### Share of Hg replaced by Cd required for a target lattice parameter c of CaHg (CsCl type)

At which share of Hg replaced by Cd does the lattice parameter c of CaHg (CsCl type) reach 6.3526 Å, within 0.0020 Å? Calculations with LDA in GPAW answer this. Calculations are available only at 0, 33.3, 66.7 and 100 %.

At 66.7 %, the first result is 6.3878 Å. The value is too high. With only one run, the direction is unknown, so 100 % is tried next and gives 6.4007 Å. The change went the wrong way. At 33.3 %, on the other side, the result is 6.3704 Å. Moving further in the same direction, a run at 0 % gives 6.3513 Å. The target 6.3526 Å is met within the tolerance, which ends the search after four runs. Interpolation between the runs puts exactly 6.3526 Å at about 2.3 %.